For SiSnC2 (P6_3mc), the biaxial strain in the (0001) plane giving a volume per atom of 12.72 Å³, within 0.03 Å³, is located through PBEsol calculations in Quantum ESPRESSO 7.5. The available settings are limited to -2.4, -1.6, -0.8 and 0 %. No other values can be run.

The search begins at 0 %, with a result of 13.08 Å³. Stretching a crystal usually gives it more volume. As the value is too high, -0.8 % is the next setting to try. It gives 12.91 Å³. The last two runs, joined by a straight line, meet the target at roughly -1.69 %. The next run is at -1.6 %: 12.73 Å³. The result lies within the tolerance, and no further runs are needed.